### Screening crystals that contain titanium for a given mean nearest-neighbour distance

Which of 11 crystals that contain titanium has a mean nearest-neighbour distance of 2.3521 Å, within 0.0200 Å? To answer this, candidates are calculated one after another using SevenNet-l3i5 in SevenNet.

The candidates, with their previously known mean atomic masses, are these:

\begin{tabular}{lrr}
\hline
candidate & structure & mean atomic mass (u) \\
\hline
ZrHf2TiSe8 & P-42m & 94.0 \\
Ti2Ta3NbC6 & Pm & 67.0 \\
Ti4CN & I-4m2 & 36.2 \\
TiNb & Cmmm & 70.4 \\
TiNb2CN2 & P-6m2 & 45.6 \\
TiGeO4 & F-43m & 30.7 \\
TiNbAl2Co8 & P3m1 & 55.5 \\
TiCu7 & P-6m2 & 61.6 \\
ZrTi3O8 & Cmmm & 30.2 \\
Ti2Co2NiSi4 & P3m1 & 42.7 \\
Ti3Nb3Al2C4 & P-3m1 & 43.7 \\
\hline
\end{tabular}

For crystals that contain titanium, previous results indicate that the mean nearest-neighbour distance is mostly larger where the mean atomic mass is higher, and the search makes use of this.

1. TiNb is taken first, and its mean nearest-neighbour distance is 2.7920 Å.
2. With the value above the target, a candidate with a lower mean atomic mass is needed, and Ti2Co2NiSi4 (42.7 u) gives 2.3513 Å.

With this the search is complete after two runs: this is the crystal required.